We search for the pressure at which the transverse speed of sound of InAg3 (Cu3Au type) equals 1.830 km/s within 0.010 km/s, using PBEsol in VASP. Runs can only be done at 0, 2.5, 5 and 7.5 GPa. Nothing in between is available.

We start at 2.5 GPa and obtain 1.699 km/s. Too low so far, and one run alone gives no direction. At 5 GPa, the second run yields 1.769 km/s.

A straight line through the two latest runs crosses the target at about 7.2 GPa. The run at 7.5 GPa, nearest to this, gives 1.833 km/s. This meets the tolerance, which ends the search after three runs.